**Selecting one of the crystals of space group Pmmm by its mean nearest-neighbour distance**

Target: a mean nearest-neighbour distance of 2.67 Å ± 0.01 Å. Candidates: 10 crystals of space group Pmmm. Method: PBE, the unnamed code, one candidate per run. The candidates with their known mean atomic mass are as follows.

| candidate | mean atomic mass (u) |
|---|---|
| TiAl3Ru2 | 55.16 |
| TiVSi2 | 38.74 |
| Zn3Cd3Te5S | 100.29 |
| HfSiGe2O8 | 39.99 |
| HfTi3Si4 | 54.30 |
| Al3RhRu2 | 64.33 |
| Al3CoRu2 | 57.00 |
| CsKPdBr4 | 85.43 |
| Hf2TiNbSi4 | 76.26 |
| Zr2TaNbSi4 | 71.08 |

For crystals of space group Pmmm, previous results show that the mean nearest-neighbour distance is mostly larger where the mean atomic mass is higher. The next candidate is chosen with this in mind.

The first candidate is TiAl3Ru2, and its mean nearest-neighbour distance comes out at 2.58 Å. This is too low, so a crystal with a higher mean atomic mass is taken next: Al3CoRu2, with 57.00 u. It gives 2.54 Å. For Al3CoRu2 the value moved in the wrong direction. The mean atomic mass is thus not the only factor, and further candidates are calculated. Since the value lies below the target, Al3RhRu2 is chosen for its higher mean atomic mass of 64.33 u. Its result is 2.59 Å. Joining the two latest results by a straight line places the target near a mean atomic mass of 76.06 u. Hf2TiNbSi4, with 76.26 u, is the nearest remaining candidate and yields 2.66 Å. That identifies the crystal in question, and the search stops here.